Which of 10 crystals of space group R-3m that contain iodine has a formation energy of -0.9985 eV/atom, within 0.0600 eV/atom? The formation energy was calculated for one candidate at a time with PBE in VASP 6.6.1.

Values of the volume per atom from earlier calculations are available for all candidates and are shown in the table.

```
candidate	volume per atom (Å³)
K2ICl	39.002
Cs4HfSnI12	48.290
Cs4ZrSnI12	48.374
Cs2Rb2PI	56.336
Ni2PI	16.556
Cs4TiSnI12	47.316
Na3AuI4	33.001
Ag2IF	20.610
CaMgI2F2	33.848
Ag2ICl	25.596
```

Among crystals of space group R-3m that contain iodine, a larger volume per atom has in earlier results mostly gone together with a lower formation energy, and the search makes use of this.

The value obtained for CaMgI2F2, the starting candidate, is -1.9420 eV/atom.

The next candidate is Ag2IF, selected for its smaller volume per atom of 20.610 Å³, since the previous value was too low. Its result is -0.6072 eV/atom.

Linear estimate from the last two points: target at a volume per atom of about 24.491 Å³. Closest remaining candidate: Ag2ICl, at 25.596 Å³. Result: -0.3469 eV/atom.

The result for Ag2ICl does not follow the expected trend and moves away from the target. The volume per atom is therefore only a partial guide, and further candidates are considered. As the result exceeds the target, the search moves to a larger volume per atom. The next candidate, Na3AuI4 (33.001 Å³), yields -0.9725 eV/atom.

This crystal meets the target within the tolerance and is the one sought.